Tuning the lattice parameter a of Ba2SrTi3O9 (Cmmm) by varying the pressure

For Ba2SrTi3O9 (Cmmm), find the pressure that gives a lattice parameter a of 5.526 Å, within 0.009 Å. Method PBEsol, program GPAW. Settings other than 0, 5, 10 and 20 GPa cannot be run.

The first setting, 0 GPa, gives 5.597 Å. Pressure usually shortens the lattice parameters. With the value too high, this points to 5 GPa, which gives 5.549 Å. The last step helped but fell short, so 10 GPa is next, giving 5.506 Å. The search ends with no setting in tolerance. The results for the neighbouring settings 5 GPa and 10 GPa bracket the target of 5.526 Å. 10 GPa comes closest, at 5.506 Å. Interpolating linearly between them gives about 7.7 GPa.